### Pressure as a control on the lattice parameter c of TaAgP2 (R-3m)

The aim is to find the pressure at which TaAgP2 (R-3m) attains a lattice parameter c of 23.1173 Å, to within 0.0200 Å. Calculations with PBEsol in VASP provide the answer. We restrict the runs to 0, 2.5, 5 and 10 GPa, and no intermediate settings are computed.

At 5 GPa, the first calculation yields 23.0175 Å.

The current result is too low, and pressure usually shortens the lattice parameters. The next run therefore uses 2.5 GPa and yields 23.1131 Å.

The value now falls within the tolerance, which ends the search after two runs.